Question: which of 8 sheets that contain bismuth has a band gap of 0.798 eV, within 0.020 eV? We calculate the band gap with vdW-DF-cx in SIESTA 5.4.2, one candidate at a time. Known mean nearest-neighbour distances of the candidates, from earlier calculations:

| candidate | form | mean nearest-neighbour distance (Å) |
|---|---|---|
| Bi2TeSe2 | parallel, Se over Se | 2.97 |
| BiSbBr6 | 2 layers | 2.86 |
| YBi2SbS6 | single layer | 2.70 |
| BiSbSe3 | single layer | 2.88 |
| SnBiSbTe4 | single layer | 3.09 |
| MnBi2Te4 | 2 layers | 3.00 |
| GeBi2Te4 | 2 layers | 3.05 |
| In2BiSb | single layer | 2.99 |

The choice is guided by earlier results for sheets that contain bismuth, in which a larger mean nearest-neighbour distance mostly meant a smaller band gap.

First candidate: In2BiSb. Its band gap comes out at 0.000 eV. The result is below the target, so we move to a smaller mean nearest-neighbour distance. BiSbSe3 has 2.88 Å and gives 0.811 eV. That matches the target of 0.798 eV, so this crystal is the one, found after two runs.